Candidates come from a set of 15 crystals that contain tin, and PBEsol0 calculations in VASP 6.6.1 give the band gap of each in turn until one reaches 1.98 eV, within 0.20 eV. All calculations use structures relaxed beforehand with PBE.

We already know the mean atomic mass of each candidate. The values follow.

```
candidate           structure  mean atomic mass (u)
Ti2SnO6                  C222                  34.5
Ba2TiSnO6              P4/mmm                  53.7
Ba2TiSnO6                Amm2                  53.7
Sn4PbTe4S                 R3m                 122.5
Sr2ZrSnO6                I4/m                  48.1
SrSnO3       cubic perovskite                  50.9
GeSnO4                 P2_1/c                  42.6
GeSn2N4                    Pm                  52.3
K4SnS4                  P-43m                  44.8
Ba2TiSnO6               Fm-3m                  53.7
GeSnPb2Cl8               P2/m                  74.1
Zr2PtSnS8                C2/c                  62.7
Zr2GeSnO8               I-42m                  41.8
Ba2TiSnO6                P4mm                  53.7
BaNaAgSnSe4                C2                  87.8
```

The choice follows a trend in earlier results for crystals that contain tin: where the mean atomic mass is higher, the band gap is mostly smaller.

A calculation on Ba2TiSnO6 (P4mm) opens the search and returns 4.34 eV.

The result lies above the target. We move to a higher mean atomic mass and take BaNaAgSnSe4 (87.8 u), which yields 2.17 eV.

This meets the target of 1.98 eV, and the search stops after two runs.